# BeAu (P2_13): setting the mean nearest-neighbour distance by way of the thickness of a film with (001) faces

The question here is at which thickness of a film with (001) faces the mean nearest-neighbour distance of BeAu (P2_13) reaches 2.3827 Å, within 0.0050 Å, and we answer it with PET-OMAD-S calculations in UPET. Now, runs can be done at 4.7, 7, 9.3 and 11.6 Å, but not at any other setting.

We start at 11.6 Å, which gives 2.3979 Å. The first run lay at the limit of the available settings, and its value is too high. Of the settings left, 7 Å is taken next. The result is 2.3625 Å. With the target bracketed by 7 Å and 11.6 Å, 9.3 Å is the natural next setting. It gives 2.3820 Å. So we have hit the target of 2.3827 Å within the tolerance, and it took three runs in total.